We searched for the pressure that gave MgPbSe2 (I4/mcm) a lattice parameter c of 6.906 Å, within 0.010 Å. The calculations used PBE in CP2K. We could run the calculations at 0, 1, 2 and 4 GPa and at no other settings.

The first run was at 1 GPa. It gave 6.969 Å. The current value was too high. The next step followed from the fact that pressure usually shortens the lattice parameters. We chose 4 GPa. It gave 6.866 Å. A linear estimate put the target at about 2.8 GPa. The next run used 2 GPa, the nearest setting. Result: 6.932 Å. We stopped here. The neighbours 2 GPa and 4 GPa gave results on either side of the target of 6.906 Å, but both fell outside the tolerance. The closer was 2 GPa, at 6.932 Å. Interpolating linearly between them gave roughly 2.8 GPa.